Runs with PBEsol in VASP 6.6.1 determine at which share of Rh replaced by Ag the bulk modulus of ScRh (CsCl type) equals 104.7 GPa, within 3.0 GPa. For this question, the workflow performs runs at 0, 25, 50, 75 and 100 % and at no intermediate setting.

A first run at 0 % returns 154.3 GPa. The first run uses a setting at the end of the available range and gives a value that is too high. Only settings on one side remain, so the next run uses 25 %, which gives 136.5 GPa.

A straight line through the last two runs reaches the target at about 70 %. The nearest available setting is 75 %, which gives 105.6 GPa. This value falls within the tolerance, and the search concludes.